Calculations with mBJ, run in VASP, were used to find the biaxial strain in the (0001) plane that brings the minimum direct gap of MgScGaO4 (R3m) to 5.346 eV, allowing a deviation of 0.010 eV. Atomic positions and cells were taken from a prior relaxation with r2SCAN. For this question the available runs cover -1.5, 0, +1.5 and +3 % only.

A first calculation at 0 % returns 5.428 eV. Since the result is too high and one run cannot indicate the direction, -1.5 % is tried next, with the result 5.523 eV. A linear estimate from the last two results puts the target near +1.3 %, so the next run is at +1.5 %, the closest setting available, and gives 5.348 eV. The target of 5.346 eV is met at +1.5 %, where the value is 5.348 eV, after three runs in total.